This search finds the strain along [001] under uniaxial stress that gives Mg4ZrTiO8 (C2/m) a volume per atom of 11.436 Å³, within 0.010 Å³. Each run is a PBEsol calculation in VASP 6.6.1. Only the settings 0, +1.5, +3 and +4.5 % can be computed.

At +3 %, the first run yields 11.378 Å³.

The value so far is too low. Since stretching a crystal usually gives it more volume, the next run uses +4.5 %, which gives 11.440 Å³.

The value falls within the tolerance, and no further runs are needed.